This page records a search among 12 films that contain chlorine for an electron affinity of 1.66 eV, within 0.10 eV. Each candidate is calculated in turn with HSE06 in Quantum ESPRESSO 7.5. The crystal structures had been relaxed with PBEsol before these calculations.

Values of band gap, known for each candidate from previous calculations, are summarised in the following table.

| candidate | crystal structure | film | band gap (eV) |
|---|---|---|---|
| LiAg2BrCl2(11-20) | P3m1 | 7.7 Å | 3.4 |
| Rb2PdCl6(111) | Fm-3m | 22.7 Å | 2.4 |
| K2SCl2O5(010) | – | 11 Å, S at the surface | 4.7 |
| KClO3(010) | – | 11 Å, O at the surface | 6.9 |
| Ba2Cl3F(001) | – | 9 Å, F at the surface | 6.0 |
| Ba2BrCl3(001) | – | 9 Å, Br at the surface | 6.2 |
| CsCl(001) | rock salt | 13.8 Å | 5.8 |
| RbCl(001) | rock salt | 6.5 Å | 5.9 |
| Ba2ICl3(001) | – | 9 Å, I at the surface | 5.5 |
| BaCl2(001) | – | 9 Å, Cl at the surface | 6.5 |
| NaCl(110) | rock salt | 11.9 Å | 5.6 |
| Li2BrCl(11-20) | – | 8 Å, Cl at the surface | 6.4 |

Previous calculations on films that contain chlorine mostly show a smaller electron affinity for those with a larger band gap. The search was guided accordingly.

1. A first calculation for Ba2Cl3F(001) yields 1.01 eV.
2. The result is below the target. NaCl(110), whose band gap is smaller (5.6 eV), is calculated next, and 1.59 eV is obtained.

The search is complete at this point. The crystal sought is this one, found after two runs.